What biaxial strain in the (0001) plane gives Ta2Nb2WC5 (R-3m) the strain normal to the plane we are after

The aim was a strain normal to the plane of 1.7 % for Ta2Nb2WC5 (R-3m), within 0.2 %, by adjusting the biaxial strain in the (0001) plane. All runs were PBEsol calculations in Quantum ESPRESSO 7.5. Bear in mind that the only settings available for runs are -2, -1, +1 and +2 %.

I started at +2 %, which gave -1.5 %.

So far the value had come out too low. As a crystal that is stretched in a plane usually gets thinner across it, the sensible next step was -1 %, and that run gave 0.8 %.

Going by a straight line through the two most recent runs, the target should lie near -2.2 %. I used the nearest available setting, -2 %, which gave 1.7 %.

That falls within the tolerance, so no further runs were needed.